### Screening crystals of space group Pmm2 for a given formation energy

We search 13 crystals of space group Pmm2 for a formation energy of -0.88 eV/atom, within 0.10 eV/atom. Each candidate is calculated in turn with PBEsol in Quantum ESPRESSO 7.5. Each candidate is listed below with its known mean atomic mass.

| candidate | mean atomic mass (u) |
|---|---|
| AlIn3Sb2P2 | 84.61 |
| FeCo2Pd | 70.03 |
| Zr2HfVN4 | 58.49 |
| HfTi2MoSi4 | 60.31 |
| FeCo2Ni4Ag | 64.54 |
| GaInSbAs | 95.31 |
| Nb2CN | 52.96 |
| Mg2Cd4Te5Se | 101.27 |
| TaNb3As2N2 | 79.69 |
| MnFeNi5Ru | 63.16 |
| Ti3NbO8 | 30.37 |
| SrMgHfPbO6 | 59.36 |
| Fe2Ni3Pd2Pt | 86.96 |

Earlier work on crystals of space group Pmm2 shows a trend. A higher mean atomic mass mostly comes with a higher formation energy. The next candidate is chosen with this in mind.

First comes AlIn3Sb2P2. Its result is -0.13 eV/atom. This lies above the target. We therefore try FeCo2Pd, whose mean atomic mass is lower, at 70.03 u. Its result is 0.08 eV/atom. For FeCo2Pd, the value moved away from the target, contrary to the rule of thumb. The mean atomic mass alone does not decide the result. We continue. Since the result is too high, Nb2CN comes next. Its mean atomic mass of 52.96 u is lower. The calculation gives -0.94 eV/atom. This crystal meets the target of -0.88 eV/atom. No more candidates need testing.